# Tuning the volume per atom of Ga2CuPSe2 (I-4m2) by share of Se replaced by S

For Ga2CuPSe2 (I-4m2), the share of Se replaced by S is sought at which the volume per atom equals 18.91 Å³ within 0.10 Å³. All runs use PBEsol in the unnamed plane-wave code. The data cover the settings 0, 25, 50, 75 and 100 % and no others.

The first run, at 25 %, gives 20.45 Å³. Since one run cannot show the direction, a second is made at 0 % after this high value. It returns 21.00 Å³. The last two runs, joined by a straight line, point to roughly 95 %. 100 % is the closest setting available and yields 18.91 Å³. That result meets the target of 18.91 Å³ within the tolerance, so no further runs are needed.